## Finding a crystal with a chosen band gap among crystals of four elements

Which of 9 crystals of four elements has a band gap of 3.51 eV, within 0.10 eV? To find out, I calculated the band gap with PBEsol in VASP for one candidate after another. Earlier calculations give the formation energy for all candidates. I list them below.

| candidate | structure | formation energy (eV/atom) |
|---|---|---|
| ScAlCdAu | F-43m | -0.4164 |
| AlIn3As3P | R3m | -0.2510 |
| Hf2TaC2N | P-3m1 | -1.2882 |
| Sr2LaNbO6 | I4/m | -3.0987 |
| BaSrHf2S6 | P-6m2 | -1.7767 |
| GaBSbP | R3m | 0.0196 |
| SiGe2SnO8 | P3 | -1.8705 |
| BaSrHf2O6 | P4/mmm | -3.4824 |
| La4MgP4O | P-43m | -1.5504 |

Earlier results show that, among crystals of four elements, a higher formation energy mostly goes with a smaller band gap. This guided which candidate I tried next. The search began with BaSrHf2S6, which gave a band gap of 0.00 eV. That is too low, so I moved to a crystal with a lower formation energy: BaSrHf2O6, at -3.4824 eV/atom. It gave 3.58 eV. With this result within the tolerance, the search is over after two runs, and this is the crystal I was after.